At what share of Cd replaced by Zn does the lattice parameter a of Cd4Te2SeS (Amm2) reach 4.1792 Å, within 0.0050 Å? Calculations with Stillinger-Weber in LAMMPS 22 Jul 2025 answer this. The choice of setting is limited to 0, 25, 50, 75 and 100 %.

The first run, at 100 %, gives 4.1151 Å. An extreme setting was tried first. The value it gave was too low. Only one direction is left open. With 75 %, the value is 4.1786 Å. This lies close enough to the target of 4.1792 Å. The search stops after two runs.